## Which of the crystals that contain copper has the wanted density of states near the Fermi level

We search 10 crystals that contain copper for a density of states near the Fermi level of 0.56 states/eV per atom, with a tolerance of 0.02 states/eV per atom. Candidates are calculated one by one using WC in Elk 10.4.9. The crystal structures were relaxed with PBEsol before these calculations.

The following table gives the known mean atomic mass for each candidate.

| candidate | mean atomic mass (u) |
|---|---|
| AlCuRh (half-Heusler) | 64.5 |
| Al3Cu (P4/mmm) | 36.1 |
| Cu2AsBr (P3m1) | 70.5 |
| Al2Cu (CdI2 type) | 39.2 |
| Al2Cu (antifluorite) | 39.2 |
| NiCu3 (Cu3Au type) | 62.3 |
| AlCuAg (P3m1) | 66.1 |
| TaCu (R-3m) | 122.2 |
| YCu5 (P6/mmm) | 67.8 |
| Nb2CuRu (I4/mmm) | 87.6 |

The search is guided by earlier results for crystals that contain copper: where the mean atomic mass is higher, the density of states near the Fermi level is mostly higher too.

1. Starting with AlCuAg, we get 0.30 states/eV per atom.
2. The value is too low. TaCu, with a higher mean atomic mass of 122.2 u, comes next and gives 0.76 states/eV per atom.
3. Drawing a straight line through the last two results gives a mean atomic mass of about 97.8 u for the target. Next, then, is Nb2CuRu (87.6 u), with 0.77 states/eV per atom.
4. Against expectation, Nb2CuRu moved the result away from the target. The mean atomic mass alone does not decide, and the search continues. We need a lower value and therefore a lower mean atomic mass. The next candidate, YCu5 (67.8 u), yields 0.55 states/eV per atom.

This crystal meets the target of 0.56 states/eV per atom, and the search stops here.